Screening films that contain germanium for a wanted work function

We look among 13 films that contain germanium for a work function of 4.99 eV within 0.04 eV, calculating one candidate after another with PBEsol in VASP.

Earlier calculations give the mean nearest-neighbour distance of each candidate:

| candidate | crystal structure | film | mean nearest-neighbour distance (Å) |
|---|---|---|---|
| FeCo2Ge(110) | Heusler | 6.0 Å | 2.392 |
| LaGaGe(11-20) | – | 8 Å, Ge at the surface | 2.738 |
| Si3GeC2(100) | I-4m2 | 4.9 Å | 1.950 |
| Ti3AlGaGe(100) | – | 8 Å, Ge at the surface | 2.751 |
| Ru2SiGe(110) | P4/mmm | 6.3 Å | 2.490 |
| PtGe2(100) | Pnnm | 11.5 Å | 2.455 |
| NiPdGe2(010) | Pmc2_1 | 18.0 Å | 2.394 |
| Ni2Pt2SiGe(11-20) | P3m1 | 5.9 Å | 2.345 |
| WMoSi3Ge(110) | P4mm | 6.8 Å | 2.531 |
| Pa3Ge2C4(001) | – | 9 Å, Ge at the surface | 1.986 |
| Si2GeSnC2(010) | Cm | 5.2 Å | 1.982 |
| Ca2AgGe(010) | Amm2 | 3.9 Å | 2.775 |
| Ti2Si3Ge(110) | C222_1 | 6.0 Å | 2.497 |

Earlier results for films that contain germanium show that those with a larger mean nearest-neighbour distance mostly have a smaller work function. This guides the choice. Start with Ru2SiGe(110): 4.88 eV. Below the target, so a smaller mean nearest-neighbour distance is needed: PtGe2(100), at 2.455 Å, gives 4.80 eV. PtGe2(100) contradicts the rule of thumb, moving away from the target. The mean nearest-neighbour distance is not all that counts, and the search goes on. Since the result is too low, we chose FeCo2Ge(110), whose mean nearest-neighbour distance is smaller at 2.392 Å, and obtained 4.83 eV. Linear estimate from the last two results: mean nearest-neighbour distance about 2.056 Å. Closest remaining: Pa3Ge2C4(001) at 1.986 Å, result 4.85 eV. Too low, hence Si3GeC2(100), with mean nearest-neighbour distance 1.950 Å, which is smaller. It gives 4.96 eV. The result meets 4.99 eV within the tolerance, and this crystal is the one looked for.